Target: a mean nearest-neighbour distance of 1.7302 Å for LiC (Immm), give or take 0.0010 Å. The setting to find is the biaxial strain in the (001) plane. Calculations are done with PBEsol in Quantum ESPRESSO 7.5. The available settings are -0.8, 0, +0.8 and +1.6 %. There are no runs at any other setting.

At +1.6 %, the result is 1.7329 Å. We know that stretching a crystal usually moves its atoms apart. With the current value too high, that points to 0 %, and the run there gives 1.7185 Å.

The target is bracketed by 0 % and +1.6 %. The run at +0.8 %, between them, gives 1.7256 Å. The search ends without a match. The target of 1.7302 Å falls between the results for +0.8 % and +1.6 %, which are neighbours, but both miss the tolerance. +1.6 % comes closest with 1.7329 Å. Interpolating linearly gives about +1.30 % for the target.